Selecting from crystals that contain indium by band gap

We look among 12 crystals that contain indium for one whose band gap equals 1.3 eV to within 0.1 eV. Each candidate in turn receives a PBE calculation in CP2K. We take the crystal structures from relaxations carried out beforehand with PBEsol. Before any calculation, we have the mean atomic mass of every candidate, as follows.

```
candidate,mean atomic mass (u)
Y3In2N5 (R-3m),57
GaInN2 (Pmmn),53
ScGa2InN4 (P1),44
In2CuAg (Pmmm),100
Sc2GaIn3N6 (Cm),49
MgInAgSn (F-43m),91
Y3ScGa4In4N12 (P3m1),51
BaInP (I4_1md),94
In2SbAs (I-42d),107
Ca3In2As4 (Pnnm),72
Sc3Ga4InN8 (P1),40
InAgSn (Amm2),114
```

The choice of the next candidate follows a trend seen in earlier results for crystals that contain indium: a higher mean atomic mass mostly comes with a smaller band gap.

A first calculation, for Sc3Ga4InN8, returns 2.2 eV. This result is too high, so we turn to a crystal with a higher mean atomic mass: Ca3In2As4, whose mean atomic mass is 72 u. It gives 0.2 eV. A straight line through the last two results puts the target at a mean atomic mass of about 54 u. Among the remaining candidates, GaInN2 comes nearest (53 u), and it gives 0.5 eV. Since the result falls short of the target, the next candidate has a lower mean atomic mass. We take Sc2GaIn3N6 (49 u) and find 1.4 eV. This is the crystal the search looks for, and the search ends after four runs.